For V2AuSbO7 (C2), the biaxial strain in the (001) plane is sought at which the band gap comes to 1.85 eV within 0.01 eV. The runs use PBEsol in VASP 6.6.1. Calculations are available only at the following settings: -1.5, 0, +1.5 and +3 %.

The run at 0 % comes first and gives 1.79 eV. This is too low, and one run does not show which way to go. A second run at -1.5 % gives 1.70 eV. A straight line through the two latest runs gives about +1.0 %. Rounded to the nearest setting, +1.5 %, the run yields 1.85 eV. The target of 1.85 eV is thus met within the tolerance, and the search stops here.